### Dependence of the lattice parameter a of InSbTeSe2 (single layer) on share of Se replaced by S

Target: lattice parameter a of InSbTeSe2 (single layer) equal to 4.04 Å (tolerance 0.01 Å). Varied: share of Se replaced by S. Method: PET-MAD-S 1.6, UPET 0.3.1. The data set contains runs at 0, 50, 83.3 and 100 % and at no other settings.

Run 1: 0 %, result 4.08 Å.

The search started at an end of the setting range. That run gave a value above the target, so the remaining candidates all lie on one side of it. 83.3 % is next and gives 3.99 Å.

The last two runs, joined by a straight line, give an estimate of 37 %. At 50 %, the nearest setting available, the result is 4.04 Å.

This value meets the target within the tolerance, and the search is finished after three runs.